The question is at which pressure the minimum direct gap of CsRbPtCl6 (F-43m) reaches 1.519 eV, within 0.020 eV. I answer it with PBE calculations in VASP 6.6.1. The protocol allows runs at 0, 1.5, 3, 4.5 and 6 GPa and at no other settings.

At 0 GPa, the first calculation yields 1.969 eV. I began at the extreme setting of the range. That result was above the target, which leaves only the settings on one side. With 3 GPa I get 1.685 eV.

From a straight line through the last two results, I expect the target near 4.8 GPa. At 4.5 GPa, the nearest setting I can use, the result is 1.589 eV. The linear estimate from the last two runs is about 5.6 GPa. The closest setting is 6 GPa. It gives 1.509 eV. With this the target is met, and I close the search after four runs.